This section searches for the biaxial strain in the (010) plane that brings the volume per atom of Sc2NbVAl4Sb4 (C222) to 19.713 Å³, to within 0.040 Å³, using MACE-MPA-0 calculations in MACE. For this question the available settings are -1.6, -0.8, 0, +0.8 and +1.6 %. No other values can be computed.

Starting at +1.6 %, the calculation gives 20.161 Å³. It is known that stretching a crystal usually gives it more volume. As the value obtained so far is too high, the search moves to +0.8 %, and the result there is 19.929 Å³. Following a straight line through the last two runs, the target lies near +0.06 %. The next run uses 0 %, the nearest setting, and gives 19.704 Å³. Since this falls within the tolerance, the search is complete after three runs.